Finding the pressure that gives NaBrF (I4/mmm) the band gap we want

At what pressure does the band gap of NaBrF (I4/mmm) reach 0.32 eV, to within 0.01 eV? In this example we answer that question with LDA calculations in SIESTA. We are limited to a fixed set of settings here, namely 0, 1.5, 3 and 4.5 GPa, so no other values can be chosen.

We begin at 0 GPa, which gives 0.41 eV. Our first run sat at one end of the range of settings, and the value it gave was too high. The only way forward is towards the other end, so we try 3 GPa next and obtain 0.26 eV. Fitting a straight line to the last two runs puts the target at about 1.8 GPa. Running at the nearest available setting, 1.5 GPa, we obtain 0.33 eV. That is close enough to the target of 0.32 eV, and we can stop.

Here, in order, is the full list of runs that we have just worked through.

```
pressure (GPa)  band gap (eV)
0                        0.41
3                        0.26
1.5                      0.33
```